For Tl2ICl (Amm2), find the biaxial strain in the (001) plane that gives a band gap of 1.455 eV, to within 0.007 eV. You compute each setting with optB88-vdW in SIESTA. You can run the calculation only at -2.4, -1.6, -0.8 and 0 %.

A first calculation at -1.6 % gives 1.415 eV. That is too low, and one run does not show which way to go, so the second run uses -0.8 %. It gives 1.453 eV. The value is within the tolerance, and the search ends after two runs.